Finding the biaxial strain in its plane that gives HfSn2Se2S4 (single layer) a target band gap

This page tracks a search for the biaxial strain in its plane that brings the band gap of HfSn2Se2S4 (single layer) to 0.556 eV within 0.009 eV, with each run done in GPAW at the PBEsol level. The geometries were taken from an earlier relaxation with PBE. The calculations can only be carried out at -2.4, -1.2, 0, +1.2 and +2.4 %, so the answer has to come from among these settings.

A first run at -2.4 % comes out at 0.498 eV. Since the extreme setting we began with gave a value that was too low, the search could only proceed in one direction. Running -1.2 % next gave 0.558 eV.

This lies within the tolerance of the target, so the search ends here, after two runs. Interpolated between the runs, the setting for exactly 0.556 eV comes out at about -1.24 %.